## A search among phosphorus-doped crystals that contain oxygen for a given substitution energy

Calculations with PBEsol in VASP 6.6.1, one candidate at a time, are to find which of 9 phosphorus-doped crystals that contain oxygen has a substitution energy of 6.10 eV within 0.09 eV. The table below lists the change in volume per atom of every candidate, taken from earlier calculations.

| candidate | crystal structure | defect | change in volume (%) |
|---|---|---|---|
| Mg2ZnO3 | I4/mmm | P-doped, cell of 30 atoms | 6.025 |
| BaSr2Hf3O9 | P4/mmm | P-doped, cell of 30 atoms | 4.324 |
| Si2SnO6 | C2 | P-doped, cell of 36 atoms | 3.297 |
| Cs3AlO3 | P2_1/c | P-doped, cell of 28 atoms | 6.363 |
| K2NiO2 | I4/mmm | P-doped, −1% biaxial strain in the (001) plane, cell of 25 atoms | 3.000 |
| Ca3PbO | Pm-3m | P-doped, cell of 35 atoms | 4.962 |
| Mg7ZnO8 | P2/m | P-doped, cell of 32 atoms | 6.720 |
| HfZn2O4 | spinel | P-doped, cell of 28 atoms | 3.266 |
| Ca3GeO | Pm-3m | P-doped, cell of 40 atoms | 5.407 |

The choice is guided by earlier results for phosphorus-doped crystals that contain oxygen, in which the substitution energy is mostly higher where the change in volume per atom is larger. The search starts with P-doped Mg7ZnO8, which gives 9.32 eV. Since the result lies above the target, the next candidate should have a smaller change in volume per atom. The choice is P-doped HfZn2O4 (3.266 %), giving 5.52 eV. This result is too low, so a crystal with a larger change in volume per atom is taken next: P-doped Si2SnO6, with a change in volume per atom of 3.297 %. It gives 6.10 eV. This is the crystal in question, and no further candidates need be examined.